This section shows how the share of As replaced by P needed for a formation energy of -0.2769 eV/atom in AlGaIn2As4 (P-42m) can be found by calculation. We accept a deviation of 0.0030 eV/atom and use PBEsol in ABINIT. It should be kept in mind that runs are possible at 0, 25, 50, 75 and 100 % and at no other settings.

The first run, at 50 %, gives -0.2929 eV/atom. Because the value is too low and one run gives no sense of direction, we make a second run, at 25 %. This gives -0.2788 eV/atom. With this result the target is met within the tolerance. In total the search required two runs.